# Target lattice parameter c for Sn2Se3S (P3m1): a search over pressure

The question addressed is which pressure gives Sn2Se3S (P3m1) a lattice parameter c of 11.49 Å to within 0.03 Å. The answer comes from a series of SevenNet-0+D3(BJ) calculations in SevenNet. Runs are possible only at the following settings: 0, 1.5, 3, 4.5 and 6 GPa.

The search begins at 1.5 GPa, where the calculation gives 11.26 Å. The latest result is too low. The next setting is taken from the side indicated by the fact that pressure usually shortens the lattice parameters, so the search proceeds to 0 GPa, where the value is 11.50 Å. This result lies within the tolerance around the target of 11.49 Å, so the search stops here after two runs.